This report tracks a search among 13 crystals that contain aluminium for a density of 2.17 g/cm³ within 0.20 g/cm³, using PBE in the unnamed code, one candidate per run.

Each candidate's mean atomic mass is known beforehand:

```
candidate	structure	mean atomic mass (u)
Al3NiSn	P4/mmm	51.7
Al3Co2Ru	P4/mmm	50.0
Al2Ge3B3N	P4/mmm	35.4
Al3GaO6	Cm	24.7
Al4Cu	F-43m	34.3
ZrAl3Si3	Pm-3m	36.6
BeAl	P4/mmm	18.0
BeAlS3	P6/mmm	26.4
RbAl2O3	P6/mmm	31.2
LaAlO3	cubic perovskite	42.8
NbAl2	P4/mmm	49.0
Al3TlP4	Cm	51.2
Ta3AlN4	I4/mmm	78.2
```

In earlier results for crystals that contain aluminium, the density is mostly higher where the mean atomic mass is higher. This is used to pick candidates.

The first calculation, for Al4Cu, gives 2.80 g/cm³.

Too high. We move to a lower mean atomic mass and take RbAl2O3 (31.2 u), which gives 4.22 g/cm³.

With RbAl2O3, the value moved away from the target despite the guide, so mean atomic mass does not account for everything. Further candidates follow. Since the value is too high, we pick BeAl, whose mean atomic mass is lower at 18.0 u. The result is 2.37 g/cm³.

That matches the target of 2.17 g/cm³, so this crystal is the one sought. The search ends after three runs.